Among 13 crystals of space group P31m, a crystal with a volume per atom of 76.77 Å³, within 0.50 Å³, was sought. The volume per atom was calculated for one candidate at a time with PBE in VASP. Known values of the mean atomic mass for the candidates are as follows.

| candidate | mean atomic mass (u) |
|---|---|
| Al2GaP3 | 36.10 |
| Al2Pt | 83.01 |
| Be6S | 12.30 |
| Zn5BeSe6 | 67.48 |
| Al5GaP6 | 32.54 |
| ZnBe3Se | 34.28 |
| Be3Se2O | 33.50 |
| AlGa5As6 | 68.76 |
| Ba4Er | 143.32 |
| B5C2 | 11.15 |
| MgZn2S3 | 41.87 |
| Al5BP6 | 27.63 |
| ScZr2F3 | 47.40 |

Earlier results for crystals of space group P31m show that those with a higher mean atomic mass mostly have a larger volume per atom. This trend guided the choice of candidates.

For Al5BP6, the first candidate, the calculated volume per atom is 19.10 Å³. Too low. Moving to a higher mean atomic mass, the next candidate is Ba4Er (143.32 u), which yields 76.71 Å³. This crystal meets the criterion, and the search stops here.